Band gap across crystals of three elements: a targeted search

This experiment searches 10 crystals of three elements for a band gap of 2.789 eV, with a tolerance of 0.100 eV. The band gap of each candidate is obtained separately with PBEsol in FLEUR. The structures used here come from an earlier relaxation carried out with LDA.

The candidates with their known mean atomic mass are as follows.

| candidate | mean atomic mass (u) |
|---|---|
| Nb4CN3 (Cm) | 53.21 |
| Ni2CuRu (Cmmm) | 70.50 |
| InAlN2 (P3m1) | 42.45 |
| HfTa3Si4 (Pmma) | 104.21 |
| LiInO (P4/mmm) | 45.92 |
| ScTaO4 (P-4m2) | 48.32 |
| CaSnO3 (R3m) | 41.36 |
| CsCaH3 (cubic perovskite) | 35.20 |
| Nb4VN5 (R-3m) | 49.26 |
| SnSiO3 (Amm2) | 38.96 |

Among crystals of three elements, earlier calculations indicate that a higher mean atomic mass usually goes with a smaller band gap, and the search is guided accordingly.

First to be calculated is InAlN2, with 1.030 eV. Since the value lies below the target, CsCaH3 is chosen for its lower mean atomic mass of 35.20 u. Its result is 2.806 eV. This crystal meets the target of 2.789 eV, which concludes the search after two runs.